# Crystals of space group Amm2: picking a crystal by its formation energy

We search 9 crystals of space group Amm2 for a formation energy of -0.32 eV/atom within 0.08 eV/atom, computing one candidate at a time with PBEsol in SIESTA.

The following table shows, for each candidate, the mean nearest-neighbour distance that earlier calculations report.

| candidate | mean nearest-neighbour distance (Å) |
|---|---|
| Al4SbAs3 | 2.501 |
| LiNbS3 | 2.308 |
| La2BC3 | 1.792 |
| Pb4Bi2PN | 2.801 |
| Ta3CoPd2Ge3 | 2.483 |
| LaTaCoAu | 2.639 |
| KLaRu2O6 | 2.082 |
| Cs4Ba5Na3 | 4.120 |
| KZr2AlO6 | 1.968 |

Among crystals of space group Amm2, those with a larger mean nearest-neighbour distance mostly have a higher formation energy in earlier results, and this guides our choice. You start with LaTaCoAu, which gives 0.08 eV/atom. The value is too high. Next is LiNbS3, whose mean nearest-neighbour distance of 2.308 Å is smaller, and the result is -0.95 eV/atom. A linear estimate from the last two results points to a mean nearest-neighbour distance near 2.510 Å. The closest remaining candidate is Al4SbAs3 (2.501 Å), which yields -0.35 eV/atom. That matches the target of -0.32 eV/atom, and the search ends after three runs.